Calculations with rev-vdW-DF2 in VASP are used to determine the biaxial strain in the (0001) plane at which GaGe2SbTe5 (P3m1) attains a strain normal to the plane of 1.75 %, to within 0.20 %. Only the settings -1.6, -0.8, +0.8 and +1.6 % are open to calculation, which means that the value in question has to be located within this fixed set.

The search opens with a run at +1.6 %, which gives -1.89 %.

It is known that a crystal that is stretched in a plane usually gets thinner across it. With the current value too low, this fixes the side on which the search must continue, and the run with +0.8 % returned -0.92 %.

A straight line through the last two runs reaches the target at about -1.40 %. The nearest available setting is -1.6 %, which gives 1.74 %.

With this value inside the tolerance, the search comes to an end.

For reference, the table below lists every run discussed so far, arranged in the sequence in which each was made.

| strain (%) | normal strain (%) |
|---|---|
| 1.6 | -1.89 |
| 0.8 | -0.92 |
| -1.6 | 1.74 |